So, for MgZnTe2 (P3m1): which biaxial strain in the (0001) plane brings its volume per atom to 30.84 Å³, to within 0.10 Å³? We'll work it out with PBEsol, using VASP. We can only run it at -2.4, -1.2, 0, +1.2 and +2.4 %, so those are the settings to pick from.

We start at +2.4 % and get 31.55 Å³. So far the result is too high. The physics helps here: stretching a crystal usually gives it more volume. Following that, we pick 0 %, which comes out at 30.59 Å³. With the target between the runs at 0 % and +2.4 %, +1.2 % is the natural next step. It gives 31.07 Å³. So the search ends without a match. The settings 0 % and +1.2 % sit next to each other and bracket 30.84 Å³, yet both miss the tolerance. The best we have is +1.2 % with 31.07 Å³, and interpolating linearly puts the target at roughly +0.6 %.

The table below lists every run described so far, in the order it was made.

| strain (%) | volume per atom (Å³) |
|---|---|
| 2.4 | 31.55 |
| 0 | 30.59 |
| 1.2 | 31.07 |